### Picking a crystal by its Young's modulus among crystals of two elements

Out of 15 crystals of two elements, we want the one with a Young's modulus of 141 GPa, give or take 20 GPa. Each candidate gets its own PBEsol run in VASP.

Each candidate has a known mean nearest-neighbour distance from earlier calculations. They are listed below.

```
candidate   structure  mean nearest-neighbour distance (Å)
GaPt3      Cu3Au type                                 2.75
Mg2Sb          I4/mmm                                 2.94
Nb3In           Fm-3m                                 2.87
MoC         rock salt                                 2.16
TaZn3      Cu3Au type                                 2.74
BeO         rock salt                                 1.81
NiIr3          P4/mmm                                 2.61
Co2Ag          I4/mmm                                 2.44
Ti3Co          P4/mmm                                 2.61
CeS         rock salt                                 2.80
NiSe        rock salt                                 2.45
NiH         rock salt                                 1.84
Sr3Li      Cu3Au type                                 4.00
Si9C              I-4                                 2.13
LaH3            Fm-3m                                 2.38
```

We look at earlier results for crystals of two elements. Those with a larger mean nearest-neighbour distance mostly show a lower Young's modulus. So we choose with that in mind.

The first run is Co2Ag, and it gives 182 GPa. Above target. Next is NiIr3, whose mean nearest-neighbour distance is larger, at 2.61 Å. We get 488 GPa. The rule of thumb didn't hold for NiIr3. Its result is further from the target. The mean nearest-neighbour distance alone doesn't decide it. We carry on. Since the value lies above the target, we turn to a crystal with a larger mean nearest-neighbour distance, namely Sr3Li with 4.00 Å, and obtain 13 GPa. Too low. So next we want a smaller mean nearest-neighbour distance. That's Mg2Sb, at 2.94 Å. It gives 42 GPa. The value is too low, so we move to a smaller mean nearest-neighbour distance. We take TaZn3 (2.74 Å) and get 207 GPa. Draw a straight line through the last two results. Target at a mean nearest-neighbour distance of about 2.82 Å. So we take CeS, whose mean nearest-neighbour distance is 2.80 Å. That gives 140 GPa. That is within the tolerance of the target. So we have found it, after six runs.